**Finding the share of Sn replaced by Ge that gives Ca3SnO (Pm-3m) the wanted density**

We look for the share of Sn replaced by Ge that gives Ca3SnO (Pm-3m) a density of 3.707 g/cm³, within 0.020 g/cm³. Each run is a SevenNet-l3i5 calculation in SevenNet 0.13.0. Only the settings 0, 33.3, 66.7 and 100 % can be used for the runs.

First we calculate at 100 %. This gives 3.257 g/cm³. Our first run took an end setting. The value came out too low. So we can only move in one direction. We try 33.3 % and get 3.565 g/cm³. A straight line through the last two points crosses the target near 3 %. The closest setting we can run is 0 %. It gives 3.711 g/cm³. That meets the target of 3.707 g/cm³. No more runs are needed.